## Screening crystals that contain germanium for a target minimum direct gap

Which of 16 crystals that contain germanium has a minimum direct gap of 2.064 eV, within 0.090 eV? To answer this, the minimum direct gap of one candidate after another is calculated with LDA (VWN) in FLEUR. The crystal structures used here had been relaxed beforehand with PBEsol.

The mean atomic mass is already known for each candidate and is listed in the following table.

| candidate | structure | mean atomic mass (u) |
|---|---|---|
| Ge2SiN4 | I-42d | 32.77 |
| Ge2SnO6 | C2 | 40.00 |
| GePbO2 | Cmc2_1 | 77.96 |
| HfNiGe | half-Heusler | 103.27 |
| GeSn3O8 | R-3 | 46.40 |
| Si2GeSnO8 | Immm | 31.29 |
| HfGe3O8 | Immm | 43.70 |
| ZrGeO4 | Cmmm | 37.98 |
| CsGeI2Br | Pmmm | 107.85 |
| TiPtGe | half-Heusler | 105.19 |
| Ge4TeSe3 | R3m | 81.88 |
| Ge3N4 | P6_3/m | 39.13 |
| SiGe2 | P-3m1 | 57.78 |
| ScAuGe | half-Heusler | 104.85 |
| TiGeO3 | cubic perovskite | 33.70 |
| SiGe | wurtzite | 50.36 |

The search is guided by a trend seen in earlier results for crystals that contain germanium, where a higher mean atomic mass mostly comes with a smaller minimum direct gap.

The first candidate is Si2GeSnO8, and its minimum direct gap comes out as 2.429 eV.

As the result exceeds the target, we turn to a crystal with a higher mean atomic mass, namely GeSn3O8 (46.40 u), which yields 0.883 eV.

Joining the last two results with a straight line points to a mean atomic mass of about 34.86 u. Among those still untried, TiGeO3 (33.70 u) is nearest, and its result is 2.112 eV.

This crystal is therefore the one that was looked for, and the search ends here.